**Picking one of the crystals of space group P-3m1 that contain bromine by its effective hole mass**

Goal: an effective hole mass of 1.23 mₑ, within 0.06 mₑ, among 13 crystals of space group P-3m1 that contain bromine. Method: PBE in VASP, applied to one candidate after another. The following table lists the band gap of the candidates. All values come from earlier calculations.

| candidate | band gap (eV) |
|---|---|
| Na3I2Br | 3.362 |
| CsTlBr2 | 3.144 |
| K3I2Br | 3.768 |
| K3IBr2 | 3.684 |
| Rb3I2Br | 3.724 |
| CsRb2Sn3Br9 | 0.626 |
| Cs2RbSn3Br9 | 0.627 |
| K3BrCl2 | 4.466 |
| Ba2MgBr6 | 2.662 |
| Cs2Ca2Br3Cl3 | 4.293 |
| Rb3BrCl2 | 4.445 |
| Ca2PbBr6 | 3.103 |
| Ag3IBr2 | 0.645 |

Among crystals of space group P-3m1 that contain bromine, a larger band gap mostly goes with a larger effective hole mass. Earlier results show this. It guides which candidate to try next.

The search begins with Ba2MgBr6, which gives 3.59 mₑ.

We are above the target. We pick a crystal with a smaller band gap. That is CsRb2Sn3Br9, with 0.626 eV, and it gives 0.07 mₑ.

We are below the target. We pick a crystal with a larger band gap. That is Ag3IBr2, with 0.645 eV, and it gives 0.52 mₑ.

The search ends here without a match. From the results so far and the rule that guided the search, the wanted crystal should have a band gap between 0.645 eV and 2.662 eV. None of the untried candidates has a band gap in that range. The closest result was that of Ag3IBr2, at 0.52 mₑ.